To find which of 13 crystals that contain niobium reaches a density of states near the Fermi level of 0.659 states/eV per atom to within 0.030 states/eV per atom, candidates were calculated in turn using r2SCAN+D3(BJ) as implemented in the unnamed plane-wave code. For each candidate, the volume per atom had already been calculated. These values are as follows.

| candidate | structure | volume per atom (Å³) |
|---|---|---|
| NbW | Cmmm | 16.524 |
| NbCuRhRu | P4mm | 14.015 |
| NbRh | P4/mmm | 15.407 |
| NbWTe2S2 | P-6m2 | 22.134 |
| TaNbC2 | R-3m | 11.073 |
| TaNb3B4 | Pm-3m | 12.036 |
| NbMoSeS3 | P3m1 | 19.300 |
| NbN | WC type | 10.744 |
| NbS2 | R3m | 19.440 |
| NbTe2 | R3m | 26.882 |
| NbH5 | I4/m | 5.939 |
| NbPtSe3S | P3m1 | 21.481 |
| Nb2PdSe2S4 | C2/m | 20.122 |

For crystals that contain niobium, earlier calculations indicate that the density of states near the Fermi level is mostly higher where the volume per atom is larger. The search made use of this. A calculation for TaNbC2, the first candidate, yields 0.324 states/eV per atom. As the value is below the target, NbMoSeS3 is chosen next for its larger volume per atom of 19.300 Å³, and it gives 0.437 states/eV per atom. Too low a value calls for a larger volume per atom, so NbWTe2S2, with 22.134 Å³, follows and gives 0.651 states/eV per atom. This crystal is therefore the one that was sought, and the search ended there.